Which pressure brings the density of Sr2HfTiO6 (P4/mmm) to a set value

At which pressure does Sr2HfTiO6 (P4/mmm) have a density of 6.45 g/cm³, within 0.01 g/cm³? To find out, we run PET-OMat-S calculations in UPET at several settings. Here the available settings are 0, 1.5, 3, 4.5 and 6 GPa, and results exist for no others.

At 0 GPa, the first run gives a value of 6.23 g/cm³.

We know that pressure raises the density. With the value so far too low, this tells us to continue with 3 GPa, and that run yields 6.34 g/cm³.

A linear estimate based on the last two runs gives about 6.0 GPa. The nearest possible setting, 6 GPa, yields 6.44 g/cm³.

This meets the target of 6.45 g/cm³ within the tolerance, which ends the search.